## Biaxial strain in the (0001) plane and the minimum direct gap of BN (P-6m2)

The aim is to find the biaxial strain in the (0001) plane at which the minimum direct gap of BN (P-6m2) reaches 5.56 eV, within 0.02 eV. This is determined by calculations with G0W0@PBE in ABINIT. The structures used here had been relaxed previously with a separate method, rev-vdW-DF2. The admissible settings for a run are limited to 0, +1, +2 and +3 %.

At 0 %, the first run yields 5.91 eV. At the limit of the range the value obtained was higher than required. The search therefore moves inward to +1 %, for which the calculation gives 5.79 eV. Drawing a straight line through the two latest results gives about +2.9 % for the target. The run is made at +3 %, the nearest available setting, and yields 5.57 eV. This result lies within the tolerance, and the search ended.

The following table gives all runs in order of execution.

\begin{tabular}{lr}
\hline
strain (\%) & minimum direct gap (eV) \\
\hline
0 & 5.91 \\
1 & 5.79 \\
3 & 5.57 \\
\hline
\end{tabular}